# Searching crystals of space group Pm for a chosen band gap

We have 13 crystals of space group Pm and want one with a band gap of 2.75 eV, give or take 0.08 eV. Each candidate gets its own PBE+D3 calculation in GPAW. Before these calculations, PBEsol relaxes the crystal structures.

The search can draw on the mean atomic mass, known for all candidates and listed below.

```
candidate      mean atomic mass (u)
Mg3Al2Si3N8                      20
In3BAs2P2                        71
Si3Ge3Sb8                        91
Al4Ga3In3Sb10                    94
Ga2Sb2AsP3                       69
Zn4SeS3                          55
MgZn2Al2Si3N8                    25
Cd4SeS3                          78
Zn3Al2Si3N8                      28
MgZn4Cd3O8                       47
GaIn3As2P2                       78
Ag3Au3Sn2                       144
Al2Ga2AsP3                       45
```

Earlier results for crystals of space group Pm show that those with a higher mean atomic mass mostly have a smaller band gap. This trend guides the choice of candidates.

1. We begin with MgZn2Al2Si3N8, which gives 2.12 eV.
2. The result falls short. The next candidate, Mg3Al2Si3N8, has a lower mean atomic mass of 20 u and yields 2.72 eV.

This is the crystal the search is after, found after two runs.